### Search over biaxial strain in the (001) plane for a chosen volume per atom of Al4As2PN (Cm)

The target is a volume per atom of 18.687 Å³ for Al4As2PN (Cm), with a tolerance of 0.050 Å³. The setting varied is the biaxial strain in the (001) plane. Each run uses MACE-MPA-0 in MACE. Calculations are available only at -3, -1.5, 0, +1.5 and +3 %.

The first run is at 0 %. It gives 18.814 Å³. A result that is too high calls for a change of setting. The change is chosen because stretching a crystal usually gives it more volume. -3 % is taken next. It yields 18.266 Å³.

The runs at -3 % and 0 % lie on either side of the target. A run at -1.5 % follows. Its result is 18.549 Å³. Between -1.5 % and 0 % there is no further setting. Their results enclose the target of 18.687 Å³. Neither lies within the tolerance. 0 % is closest, with 18.814 Å³. The target would be reached at about -0.7 % on a straight line.